Which of 11 crystals of three elements has an elastic constant C44 of 113.86 GPa, to within 4.00 GPa? To find out, the elastic constant C44 is calculated for one candidate at a time with PET-OMAD-S in UPET. Earlier calculations already give the volume per atom of each candidate, as the table below shows.

| candidate | volume per atom (Å³) |
|---|---|
| LuTlSe2 (R-3m) | 26.748 |
| TaFeSb (half-Heusler) | 17.023 |
| Cu3AsSe4 (P-43m) | 20.969 |
| ZnCd2Te3 (P3m1) | 32.133 |
| ZrGeC2 (P3m1) | 14.136 |
| Si3Ge3N8 (R-3m) | 9.070 |
| AlCuAg (half-Heusler) | 16.534 |
| Al5B2P7 (R3m) | 17.858 |
| K2Na3Cl5 (I4/mmm) | 25.739 |
| InAlSb2 (I-42d) | 31.669 |
| In3AgAu2 (R3m) | 22.434 |

Looking at earlier results for crystals of three elements, a larger volume per atom generally comes with a lower elastic constant C44. This trend, limited to crystals of three elements, shapes the search.

We start with LuTlSe2, which gives 26.07 GPa. That is too low, so the next candidate should have a smaller volume per atom: ZrGeC2, with 14.136 Å³. It gives 28.68 GPa. Too low, so we turn to a smaller volume per atom, choosing Si3Ge3N8 (9.070 Å³), which gives 187.65 GPa. Here the search runs out of candidates. The guiding rule and the figures gathered over three runs suggest that the crystal in question ought to have a volume per atom between 9.070 Å³ and 14.136 Å³. None of the untried crystals falls within those bounds, however. The best result remains that of Si3Ge3N8, at 187.65 GPa.